Which of the 12 crystals with the half-Heusler structure that contain gold has a lattice parameter a within 0.0200 Å of 6.1119 Å? I calculated the candidates in turn with PET-OMat-S, using UPET 0.3.1. The mean atomic mass is already known for all candidates:

| candidate | mean atomic mass (u) |
|---|---|
| InAuSn | 143.5 |
| MgAuSn | 113.3 |
| MgAuSb | 114.3 |
| HfGaAu | 148.4 |
| AlGaAu | 97.9 |
| ZrGaAu | 119.3 |
| TiGaAu | 104.9 |
| MgAuN | 78.4 |
| InCuAu | 125.1 |
| InAgAu | 139.9 |
| ScAuGe | 104.9 |
| MnAuSn | 123.5 |

Earlier results for crystals with the half-Heusler structure that contain gold show that those with a higher mean atomic mass mostly also have a larger lattice parameter a, and this is used to guide the choice of candidates. The calculation for InCuAu, the first candidate, gives 6.2941 Å. The value is too high. Moving to a lower mean atomic mass, the next candidate was MgAuSn, with 113.3 u, and it gave 6.5205 Å. This result for MgAuSn runs against the expected trend, so the mean atomic mass cannot be relied on entirely. Since the result is above the target, I chose a crystal with a lower mean atomic mass, namely AlGaAu (97.9 u), which gave 6.1126 Å. This crystal is therefore the one that was sought.